Identification of a crystal with a specified minimum direct gap among crystals that contain potassium

HSE06@PBE calculations in GPAW are used to identify, among 12 crystals that contain potassium, a crystal whose minimum direct gap equals 2.74 eV within 0.20 eV. One candidate is calculated at a time. Structural relaxation was performed separately, using PBEsol, before the properties were computed. Known values of the mean atomic mass are given for all candidates in the following table.

| candidate | structure | mean atomic mass (u) |
|---|---|---|
| K3BrCl2 | P-3m1 | 45 |
| K2TaNbO6 | Fm-3m | 45 |
| KF | rock salt | 29 |
| K3TeF | Pm-3m | 53 |
| CsKSe | half-Heusler | 84 |
| K2NaAs | P6_3/mmc | 44 |
| KLaZr2O6 | Pmm2 | 46 |
| KYSn2O6 | P4/mmm | 46 |
| KBr | CsCl type | 60 |
| CsKSn2Br6 | P4/mmm | 89 |
| K3TaNb2O9 | Cm | 42 |
| KTlAs2F12 | P-1 | 39 |

Earlier results for crystals that contain potassium show that a higher mean atomic mass mostly goes with a smaller minimum direct gap, and this trend is used to guide the choice of candidates. For KF, chosen as the starting candidate, the minimum direct gap is found to be 8.45 eV. A higher mean atomic mass is sought next because the value is too high, and CsKSe, with a mean atomic mass of 84 u, gives 3.22 eV. A straight line through the last two results places the target at a mean atomic mass of about 89 u. Of the remaining candidates, CsKSn2Br6 (89 u) lies closest and gives 0.88 eV. The wanted crystal could not be located among the candidates examined. It is inferred from the results and the governing rule that its mean atomic mass lies between 84 u and 89 u, a range in which no untried candidate is found. Across the three runs performed, the closest value, 3.22 eV, was computed for CsKSe.